For Ge2BiSbTe5 (R3m), the question is which pressure yields a volume per atom of 29.039 Å³ within 0.200 Å³. Calculations with rev-vdW-DF2, carried out in VASP, provide the answer. No settings other than 0, 1.5, 3 and 6 GPa were considered in the runs.

We begin at 0 GPa, where the calculation yields 31.261 Å³.

The current value is too high, and the physics offers a clear guide here: pressure lowers the volume per atom. Following this, the search turns to 3 GPa, where the value is 29.063 Å³. That result is close enough to the target, so no further runs are needed. In total the search took two runs.